# Selection of a candidate from crystals of 5 elements on the basis of elastic constant C13

This section describes a search among 12 crystals of 5 elements for an elastic constant C13 of 25 GPa (tolerance 3 GPa). Candidates were calculated sequentially with PBEsol in VASP. The following table lists, for each candidate, the formation energy established in earlier calculations.

| candidate | formation energy (eV/atom) |
|---|---|
| Na2GaH4ClO4 (P4/nmm) | -1.514 |
| Sn2Pb2TeSe2S (P4/mmm) | -0.415 |
| LuScAlInO6 (R3) | -2.943 |
| RbAu3IBrCl2 (P4/mmm) | -0.241 |
| Rb2BaMgP2O8 (P-3m1) | -2.620 |
| Rb2KTaNb2O9 (P3m1) | -2.634 |
| Rb2Au6P2IBr (P3m1) | -0.276 |
| NaTiSnBiO6 (R3) | -2.070 |
| CdCuAgSiS4 (I-4) | -0.501 |
| CdCuAgSiSe4 (I-4) | -0.339 |
| MgZnGeSnO6 (R3) | -1.936 |
| Rb4KNaAu2O2 (P4/mmm) | -0.670 |

Previous results for crystals of 5 elements show a general tendency for the elastic constant C13 to be lower when the formation energy is higher, and candidates were chosen with this in mind. The calculation for Sn2Pb2TeSe2S, the first candidate, gives 10 GPa. This is too low, so a crystal with a lower formation energy was chosen next: Rb4KNaAu2O2, with a formation energy of -0.670 eV/atom. It gives 9 GPa. For Rb4KNaAu2O2, the value departs from the target instead of approaching it. The formation energy alone therefore does not account for the trend. Being below the target, this result points to a lower formation energy. Na2GaH4ClO4, with -1.514 eV/atom, was therefore calculated next and gives 26 GPa. This is the crystal sought, identified after three runs.